**The share of Se replaced by Te at which CsYCdSe3 (Cmcm) reaches the wanted mean nearest-neighbour distance**

We looked for the share of Se replaced by Te that brings the mean nearest-neighbour distance of CsYCdSe3 (Cmcm) to 3.078 Å, with a tolerance of 0.010 Å, using PBE in SIESTA 5.4.2. Our choice was restricted to the settings we could actually run, which were 0, 16.7, 66.7, 83.3 and 100 %.

The first run, at 66.7 %, gives 2.994 Å. The result is too low. With only one point the direction is unclear, so we checked 83.3 % as well: 3.022 Å. Since the last step helped but did not reach the target, we continued to 100 %, which gives 3.076 Å. That lies within the tolerance of the target, so no more runs are needed.